Take Nb3Co2NiRu6 (Pmm2). We change its pressure until the mean nearest-neighbour distance is 2.6289 Å, within 0.0020 Å. The calculations are PBE, done in VASP. Nothing between the listed points is computed. The available settings are 0, 4, 8 and 12 GPa.

We start at 0 GPa. The result is 2.6672 Å. The value came out too high. What we know is that pressure usually brings the atoms closer together. So 8 GPa is the sensible next step. It gives 2.6403 Å.

Draw a straight line through the last two runs. It hits the target at about 11.4 GPa. The nearest setting we can use is 12 GPa, and it gives 2.6280 Å. That result falls inside the tolerance. The search ends here, with three runs in total.

Every run described above is in the next table. The rows follow the order of the runs.

```
pressure (GPa)  mean nearest-neighbour distance (Å)
0                                            2.6672
8                                            2.6403
12                                           2.6280
```